Finding the pressure that gives SiPbTeC (R3m) a chosen lattice parameter a

The target is a lattice parameter a of 3.78 Å for SiPbTeC (R3m), within 0.01 Å, and the variable to adjust is the pressure. Each run was a calculation with r2SCAN+rVV10 in the unnamed plane-wave code. It should be said that runs could only be carried out at 0, 1, 2 and 3 GPa, and no intermediate settings were considered.

A first run was made at 0 GPa, and the result is 3.81 Å.

It is known that pressure usually shortens the lattice parameters. As the result up to this point was too high, this pointed towards 2 GPa, which gave 3.76 Å.

A linear estimate based on the last two runs gives about 1.2 GPa. The nearest available setting is 1 GPa, and there the result is 3.78 Å.

As this falls within the tolerance, no further runs were needed.